The task is to find, among 8 crystals that contain platinum, a crystal with an effective electron mass of 0.533 mₑ, to within 0.020 mₑ. Each candidate is calculated separately with LDA in SIESTA 5.4.2. Before we begin, it helps to see what is known. Earlier calculations give the following band gaps for the candidates.

| candidate | structure | band gap (eV) |
|---|---|---|
| Li8PtO6 | R-3 | 2.2 |
| HfPtGe | half-Heusler | 1.2 |
| PtS | P4_2/mmc | 0.3 |
| Ti4PdPt3Ge4 | P-43m | 0.9 |
| HfPtSi | half-Heusler | 1.4 |
| HfPtS4 | P2/m | 0.5 |
| Ti4PdPt3Si4 | P-43m | 0.9 |
| ZrPtGe | half-Heusler | 1.3 |

Earlier results for crystals that contain platinum show that those with a larger band gap mostly have a larger effective electron mass. We use this to guide the choice. The first candidate is HfPtSi, which gives 1.039 mₑ. That is too high, so next we pick a crystal with a smaller band gap: HfPtGe, at 1.2 eV. It gives 1.005 mₑ. We are above the target, so the next crystal should have a smaller band gap. Ti4PdPt3Ge4 fits, with 0.9 eV, and gives 0.520 mₑ. That is close enough to 0.533 mₑ, and the search ends with this crystal.